A target bulk modulus among crystals with the zinc-blende structure

Among 11 crystals with the zinc-blende structure, which one reaches a bulk modulus of 130.9 GPa within 5.0 GPa? The bulk modulus is calculated for a single candidate at a time, using MACE-MPA-0 in MACE 0.3.16.

The following table summarises what earlier calculations tell us about the mean nearest-neighbour distance of each candidate.

| candidate | mean nearest-neighbour distance (Å) |
|---|---|
| SrO | 2.4526 |
| BAs | 2.0811 |
| GePb | 2.7537 |
| HgS | 2.6025 |
| LaAs | 2.9488 |
| BP | 1.9609 |
| CuI | 2.6347 |
| RbF | 2.7179 |
| CdTe | 2.8811 |
| TaC | 2.0777 |
| SnC | 2.1854 |

Within crystals with the zinc-blende structure, earlier results show the mean nearest-neighbour distances and bulk moduli mostly moving in opposite directions, with a larger mean nearest-neighbour distance usually meaning a lower bulk modulus. This is what guides our choice.

The first candidate is HgS, and its bulk modulus comes out as 48.4 GPa. To bring the result up, we choose BAs, whose mean nearest-neighbour distance is smaller at 2.0811 Å. The calculation gives 173.1 GPa. A straight line through the last two results puts the target at a mean nearest-neighbour distance of about 2.2575 Å. Of the candidates left, SnC comes nearest (2.1854 Å), and it gives 134.1 GPa. So SnC is the crystal we were looking for, with 134.1 GPa, found after three runs.